Task: determine the strain along [111] under uniaxial stress for which the volume per atom of LuGa3 (Cu3Au type) equals 19.04 Å³ to within 0.02 Å³, using PET-OMat-S calculations in UPET. We may carry out runs at 0, +1.5, +3 and +4.5 % and at no intermediate or additional settings.

The first run, at 0 %, gives 18.90 Å³. The value so far is too low. Since stretching a crystal usually gives it more volume, the next setting to try is +3 %, which gives 19.17 Å³.

Linearly, the target would lie at about +1.6 %. The closest setting available is +1.5 %. It gives 19.03 Å³. This is within the tolerance of the target, so the search ends here.

All the runs mentioned so far are given in the table below, in the order of calculation.

| strain (%) | volume per atom (Å³) |
|---|---|
| 0 | 18.90 |
| 3 | 19.17 |
| 1.5 | 19.03 |